Out of 13 crystals that contain rhodium, which one has a mean nearest-neighbour distance of 2.9637 Å, to within 0.0200 Å? I calculated the candidates one by one with PBE in GPAW. As a guide, the mean atomic mass of all candidates is listed here.

| candidate | structure | mean atomic mass (u) |
|---|---|---|
| Al2Cu5Rh | R-3m | 59 |
| CoNiRh4S8 | F-43m | 56 |
| YRh | CsCl type | 96 |
| MnRh | CsCl type | 79 |
| RhSi | P2_1/c | 65 |
| InRh | CsCl type | 109 |
| CuRh3 | P-6m2 | 93 |
| SrRh2P2 | I4/mmm | 71 |
| Al2CuRh | P4/mmm | 55 |
| Al6CoRh | P-6m2 | 40 |
| Co2NiRh | Pmm2 | 70 |
| Al3Rh | Cu3Au type | 46 |
| Co9RhIr2 | P-62m | 85 |

In crystals that contain rhodium, the mean atomic mass and mean nearest-neighbour distance have tended to move together in earlier results: a higher mean atomic mass mostly means a larger mean nearest-neighbour distance. That guides the search.

First up is SrRh2P2, and its mean nearest-neighbour distance is 2.5546 Å. The value is below the target. A crystal with a higher mean atomic mass is needed, so I took YRh (mean atomic mass of 96 u), and it gives 2.9751 Å. With this result the crystal counts as a match for 2.9637 Å, and no further candidates need to be checked.